This part of the data set records a search for the biaxial strain in the (100) plane that brings the volume per atom of YScSi2O7 (C2) to 12.310 Å³, to within 0.020 Å³, using calculations with PBEsol in Quantum ESPRESSO 7.5. Calculations in this data set can be run only at -0.8, 0, +0.8 and +1.6 %, and no intermediate settings are available.

The search begins at 0 %, where the result is 12.101 Å³. The result up to here was too low. Given that stretching a crystal usually gives it more volume, the appropriate next setting was +1.6 %, and it gave 12.321 Å³. With this the search was complete, since the result is within the tolerance.